Calculations with PBE in VASP are used to search 13 crystals that contain aluminium. The target is a minimum direct gap of 0.669 eV, with a tolerance of 0.080 eV. One candidate is calculated at a time.

We begin with known results. Earlier calculations provide the volume per atom of each candidate, as listed below.

```
candidate           volume per atom (Å³)
YScAlBiO6 (R3)                      12.7
ScAl2InN4 (Pmm2)                    12.1
AlBiO4 (P6_3mc)                     26.3
AlAuAsBr (R3m)                      26.8
Al3BAs4 (P-43m)                     21.0
Al5GaN6 (R3)                        10.8
AlGaIn2As2P2 (Pm)                   25.0
AlAgO2 (R3m)                        11.1
Al4Sb3P (Pmm2)                      27.6
Zn2AlCuSe4 (I-42m)                  23.0
Al4As3P (I-42m)                     22.8
Y2ScAl2N5 (C2/m)                    12.1
Sc2Al2GaN5 (C2/m)                   10.0
```

We draw on earlier results for crystals that contain aluminium. In these, a larger volume per atom usually comes with a smaller minimum direct gap. The search is guided accordingly.

1. A first calculation, for Al5GaN6, gives a minimum direct gap of 3.596 eV.
2. This is too high. The next candidate should have a larger volume per atom. We take Al4Sb3P, with a volume per atom of 27.6 Å³. It gives 0.661 eV.

The result matches the target of 0.669 eV. This crystal is the one sought.